# SnSe (Pnma): finding the right biaxial strain in the (100) plane for a target minimum direct gap

Take SnSe (Pnma). Which biaxial strain in the (100) plane gives it a minimum direct gap of 1.072 eV, to within 0.020 eV? We'll find out by running GLLB-SC in GPAW. Structures first, then these numbers. The structures were relaxed with rev-vdW-DF2. The choices are -1.2, 0, +1.2 and +2.4 %. Those are the only settings we can run.

Start with 0 %. It comes out at 1.212 eV. We're above the target. Which way to move? One run can't say. So we try +1.2 %, and get 1.352 eV. Put a straight line through those two points. The target sits at roughly -1.2 %. We run -1.2 %, the nearest setting, and get 1.059 eV. Close enough to 1.072 eV. We can stop.

Here are all the runs, in the order we made them.

| strain (%) | minimum direct gap (eV) |
|---|---|
| 0 | 1.212 |
| 1.2 | 1.352 |
| -1.2 | 1.059 |